## A target electronic permittivity in crystals that contain aluminium

Here's the question. We have 12 crystals that contain aluminium. Which one has an electronic permittivity of 8.09, within 0.20? We calculate the electronic permittivity with r2SCAN in the unnamed code, one candidate at a time. We already know the band gap of each candidate from earlier calculations. Here they are.

| candidate | structure | band gap (eV) |
|---|---|---|
| AlAgSiTe2Se2 | C2 | 2.0 |
| Al3As2P | I-4m2 | 1.8 |
| ScAlGa2N4 | P-42m | 3.0 |
| MgHfAl2O6 | R3 | 5.9 |
| Al4GaInAs2P4 | C2 | 1.8 |
| Al2Ag2SeS3 | C2 | 2.3 |
| Zn2AlCuTe4 | I-42m | 1.6 |
| Al3GaTe2S4 | Cm | 2.3 |
| AlGa4N5 | I-4m2 | 2.6 |
| LuYAl2O6 | Imm2 | 5.1 |
| AlN | P6_3/mmc | 4.0 |
| Al3GaIn2N6 | P31m | 2.0 |

In crystals that contain aluminium, earlier results link the two the other way round. A larger band gap mostly means a lower electronic permittivity. We let that steer the choice.

1. The first run is LuYAl2O6, and it gives 3.92.
2. Too low. So next we want a smaller band gap. That's Zn2AlCuTe4, at 1.6 eV. It gives 8.23.

So this is the crystal we were looking for.